A crystal with a substitution energy of 1.445 eV (tolerance 0.080 eV) is sought among 11 point defects in crystals that contain phosphorus. Each candidate is calculated in turn, using r2SCAN+SOC in the unnamed plane-wave code.

The table below lists the distance to the site's neighbours for each candidate, as obtained in earlier calculations.

\begin{tabular}{lrrr}
\hline
candidate & crystal structure & defect & mean distance to neighbours (Å) \\
\hline
CdSnP2 & I-42d & Ga-doped, cell of 32 atoms & 2.4010 \\
Ti2SbP & P6\_3/mmc & Ge-doped, cell of 32 atoms & 2.7134 \\
Zn2Si2As3P & C2 & S-doped, cell of 32 atoms & 2.4057 \\
Al4PN3 & P3m1 & S-doped, cell of 32 atoms & 2.2943 \\
Pd5SnP & P4/mmm & In-doped, cell of 28 atoms & 2.8512 \\
YP5 & P2\_1/m & Ca-doped, cell of 36 atoms & 3.0410 \\
LiNi2P2 & I4/mmm & Cd-doped, cell of 25 atoms & 2.9279 \\
CuAg2PSe4 & I-4 & As-doped, cell of 40 atoms & 2.3879 \\
TaP & I4\_1md & Hf-doped, cell of 36 atoms & 2.5686 \\
CdP2 & Pna2\_1 & Te-doped, cell of 24 atoms & 2.6083 \\
Sc7P3 & P6\_3mc & W-doped, cell of 40 atoms & 2.6186 \\
\hline
\end{tabular}

In earlier results for point defects in crystals that contain phosphorus, the substitution energy is mostly higher where the distance to the site's neighbours is larger. This was taken as a guide for the search among point defects in crystals that contain phosphorus.

First run, As-doped CuAg2PSe4: substitution energy 0.261 eV.

The value falls short of the target. A larger distance to the site's neighbours is chosen, that of Ge-doped Ti2SbP (2.7134 Å), giving 0.477 eV.

This is too low, so a crystal with a larger distance to the site's neighbours is taken next: Ca-doped YP5, with 3.0410 Å. It gives 1.437 eV.

The crystal sought is therefore this one. No further candidates were examined.